I want the biaxial strain in the (100) plane at which HfTi2CN2 (Immm) has a mean nearest-neighbour distance of 2.152 Å, to within 0.001 Å. The runs are PBEsol calculations in VASP 6.6.1. I can only run the calculations at -2.4, -1.6, -0.8 and 0 %.

First run at -1.6 %: 2.147 Å. Stretching a crystal usually moves its atoms apart. With the current value too low, that points me to 0 %, and the run there gives 2.157 Å. From a straight line through the last two runs the target should lie at about -0.80 %. At -0.8 %, the closest I can use, I get 2.152 Å. That is inside the tolerance, and I need no further runs.

Below is each run from the steps above, kept in the order I carried them out.

```
strain (%)  mean nearest-neighbour distance (Å)
-1.6                                      2.147
0                                         2.157
-0.8                                      2.152
```